Using Quantum ESPRESSO 7.5 and PBE, we sought the pressure at which the volume per atom of MgZnPbS3 (Imm2) comes to 19.637 Å³, with a tolerance of 0.080 Å³. No setting other than 0, 2, 4 and 6 GPa can be run.

First result: 20.823 Å³, at 0 GPa. So far the result is too high, and pressure lowers the volume per atom. The search therefore moves to 4 GPa, with 19.652 Å³. That is within tolerance, so no further run is needed. The search took two runs.